## Search over number of layers for a target electron affinity in SnSe (Pnma)

Calculations with HSE06@PBE in GPAW 26.7.0 serve to locate the number of layers at which SnSe (Pnma) reaches an electron affinity of 3.52 eV, within 0.01 eV. Structures used here come from an earlier relaxation with rev-vdW-DF2. Runs are possible at 1, 2, 3 and 4 layers only, so the answer has to be one of these settings.

With the setting at 3 layers, the first result is 3.44 eV.

The result lies below the target. To find out which way to move, the next run is made at 4 layers, which gives 3.52 eV. That result lies close enough to 3.52 eV, so no further run is needed.